Calculations with r2SCAN in the unnamed code were used to find the pressure giving KSn2Cl5 (I4/mcm) a lattice parameter c of 13.387 Å, within 0.050 Å. No runs were possible between or beyond the listed settings, which were 0, 1, 2 and 4 GPa.

A first run at 0 GPa gave 14.049 Å. With the value so far too high, the search moved to the side indicated by the physics, because pressure usually shortens the lattice parameters. The run at 2 GPa gave 13.363 Å. The value lay within the tolerance, which ended the search. By interpolation, 13.387 Å itself corresponded to about 1.93 GPa.